## Selection among films that contain mercury by ionisation energy

This section searches 13 films that contain mercury for an ionisation energy of 5.46 eV within 0.02 eV, calculating one candidate at a time with PBE in VASP 6.6.1. Values of the mean nearest-neighbour distance are available for every candidate from prior calculations. They are given in the table.

| candidate | crystal structure | film | mean nearest-neighbour distance (Å) |
|---|---|---|---|
| Cd3Hg3Te2S4(11-20) | – | 7 Å, S at the surface | 2.6409 |
| ZnHgO2(110) | Cmmm | 18.3 Å | 2.0438 |
| ZnCdHgSe3(11-20) | P3m1 | 8.6 Å | 2.5405 |
| Mg2Zn2HgTe5(11-20) | R3m | 9.0 Å | 2.7023 |
| ZnHg2SeS2(11-20) | P3m1 | 6.2 Å | 2.4526 |
| Cd3Hg3Te2Se4(11-20) | – | 7 Å, Se at the surface | 2.7175 |
| HgSe(110) | zinc blende | 4.4 Å | 2.6194 |
| Zn2BeHg2Te5(11-20) | R3m | 4.4 Å | 2.5920 |
| Cu2HgI4(101) | I-42m | 16.7 Å | 2.6231 |
| Mg2CdHgTe4(010) | Cm | 4.7 Å | 2.7632 |
| Cd4HgS5(100) | I-4m2 | 6.3 Å | 2.5149 |
| HgWTeO6(100) | P-42_1m | 10.6 Å | 1.8902 |
| CdHg4S5(100) | I-4m2 | 6.4 Å | 2.5273 |

In earlier results for films that contain mercury, the mean nearest-neighbour distance and the ionisation energy mostly move in opposite directions, a larger mean nearest-neighbour distance corresponding to a lower ionisation energy. This trend directs the search.

ZnHgO2(110) is calculated first and gives 5.70 eV.

Too high a result calls for a larger mean nearest-neighbour distance. The candidate ZnHg2SeS2(11-20), at 2.4526 Å, gives 5.68 eV.

The result exceeds the target. The next candidate is therefore ZnCdHgSe3(11-20), whose mean nearest-neighbour distance is larger at 2.5405 Å. Its result is 5.61 eV.

A straight line through the last two results places the target at a mean nearest-neighbour distance of about 2.7289 Å. Of the remaining candidates, Cd3Hg3Te2Se4(11-20) comes nearest (2.7175 Å), and it gives 5.45 eV.

This is the crystal that was looked for, and the search stops here.